## Minimum direct gap as a criterion for choosing among crystals of three elements

The aim is to identify, among 13 crystals of three elements, a crystal with a minimum direct gap within 0.200 eV of 9.011 eV. The minimum direct gap is obtained with GLLB-SC in GPAW for a single candidate at a time. Before these calculations, the structures were relaxed with a different method, r2SCAN.

As a guide, the table below gives the mean atomic mass, which is known for every candidate:

| candidate | mean atomic mass (u) |
|---|---|
| ZnCdSe2 (R3m) | 84 |
| Ga2InP3 (P3m1) | 58 |
| BaMg2P2 (P-3m1) | 50 |
| In2AsP (Pmn2_1) | 84 |
| AlGa2As3 (I-4m2) | 65 |
| TaNO (P2_1/c) | 70 |
| Sr2AuSb (Heusler) | 123 |
| Zn4Te3Se (I-42m) | 90 |
| HfZnN2 (R-3m) | 68 |
| ZrSi3O8 (P3) | 25 |
| MgCd5S6 (P31m) | 65 |
| BaZrO3 (cubic perovskite) | 55 |
| YSeF (R-3m) | 62 |

The selection is guided by a trend found earlier for crystals of three elements: those with a higher mean atomic mass tend to have a smaller minimum direct gap.

Zn4Te3Se is calculated first and gives 1.925 eV. This is too low, so a crystal with a lower mean atomic mass is taken next: ZrSi3O8, whose mean atomic mass is 25 u. It gives 8.941 eV. This crystal therefore meets the requirement, and the search ends.